# Tuning the volume per atom of TaGe2 (P6_222) by strain along [0001] under uniaxial stress

The task is to locate the strain along [0001] under uniaxial stress at which TaGe2 (P6_222) reaches a volume per atom of 16.09 Å³, with a tolerance of 0.01 Å³. Calculations were done with r2SCAN in VASP. Runs are available only at -0.5, 0, +0.5 and +1 %.

Run 1 was made at 0 % and gave 16.04 Å³. So far the value is too low, and stretching a crystal usually gives it more volume. On that basis +1 % is next. Outcome: 16.14 Å³.

On a linear estimate the target lies at about +0.50 %. Running at the nearest available setting, +0.5 %, yields 16.09 Å³. This lies within tolerance of the target of 16.09 Å³, and the search ends after three runs.